**Dependence of the mean nearest-neighbour distance of Ge (P6_3/mmc) on biaxial strain in the (10-10) plane**

The question addressed is at which biaxial strain in the (10-10) plane the mean nearest-neighbour distance of Ge (P6_3/mmc) comes to 2.439 Å, within 0.003 Å. It is answered with PET-MAD-S 1.6 calculations in UPET. Runs are restricted to -3, -1.5, 0, +1.5 and +3 %.

A first run is made at 0 % and gives 2.462 Å. The value obtained so far is too high. Since stretching a crystal usually moves its atoms apart, -3 % was run next, and 2.417 Å was obtained.

By linear estimate, the target should be reached at about -1.5 %. The next run is therefore made at -1.5 %, which gives 2.440 Å. With this, 2.439 Å is reached within the tolerance, and no further setting is tried.